At which share of Ge replaced by Pb does Ge3SnSe2S2 (Pm) reach a volume per atom of 22.10 Å³, within 0.20 Å³? I worked this out with PBEsol calculations in GPAW. Keep in mind that the calculations can only be done at 0, 33.3, 66.7 and 100 %.

I started at 100 %, which gave 26.62 Å³.

After the first result came back too high at an end of the range, the search could only go one way. 33.3 % was next in line and returned 23.67 Å³.

The step was in the right direction but too short, so the next run was at 0 %, giving 22.09 Å³.

With that, the target of 22.10 Å³ is met within the tolerance, and the search is done.

All of the runs above are collected here in the order I ran them.

<table>
<tr><th>share replaced (%)</th><th>volume per atom (Å³)</th></tr>
<tr><td>100</td><td>26.62</td></tr>
<tr><td>33.3</td><td>23.67</td></tr>
<tr><td>0</td><td>22.09</td></tr>
</table>